Goal: a volume per atom of 17.46 Å³ for ReMoS4 (R3m), within 0.09 Å³, set by pressure. All runs are optB88-vdW calculations in CP2K. Runs are possible only at 0, 1.5, 3 and 6 GPa.

A first calculation at 0 GPa yields 18.49 Å³. The value is too high. Since pressure lowers the volume per atom, the next run uses 1.5 GPa, which gives 17.87 Å³. A straight-line estimate gives about 2.5 GPa. The nearest setting, 3 GPa, yields 17.41 Å³. This meets the target: 3 GPa gives 17.41 Å³, after three runs.